**Selecting from crystals that contain tantalum by elastic constant C33**

Candidates from 13 crystals that contain tantalum are calculated one by one with PET-OMat-S in UPET 0.3.1 until one has an elastic constant C33 of 212.75 GPa within 10.00 GPa.

Previously calculated formation energies of the candidates are given in the table below.

| candidate | structure | formation energy (eV/atom) |
|---|---|---|
| TiTaCo2 | P4/mmm | -0.280 |
| TaNb3 | P4/mmm | 0.001 |
| TaNb | R-3m | 0.288 |
| TaAl2Ni | I4/mmm | -0.097 |
| TaCo2Rh | P4/mmm | -0.344 |
| TaN | P-62m | -1.188 |
| TaRe2 | CdI2 type | -0.055 |
| TaNbVN3 | P-6 | -1.017 |
| Ti2Ta2Co5Ni | P4mm | -0.217 |
| TaCo2Ag | P4/mmm | 0.097 |
| TiTaAlW | P4mm | -0.229 |
| TaV5Si2C4 | P-3m1 | -0.562 |
| TaPt | P4/nmm | -0.622 |

Among crystals that contain tantalum, a higher formation energy has mostly gone with a lower elastic constant C33 in earlier results. The choice is guided by this.

1. First, TaCo2Rh is calculated, giving 344.53 GPa.
2. A higher formation energy should lower the result, so TaNb3 (0.001 eV/atom) is calculated next, giving 224.03 GPa.
3. From the last two results, a straight line suggests a formation energy of about 0.033 eV/atom. TaCo2Ag, with 0.097 eV/atom, is nearest among the rest and gives 307.77 GPa.
4. The result for TaCo2Ag runs against the rule of thumb and lies further from the target, so more than the formation energy matters. We continue. Being too high, the result calls for a higher formation energy. TaNb, with 0.288 eV/atom, gives 206.31 GPa.

The search therefore ends here, with this crystal as the one sought.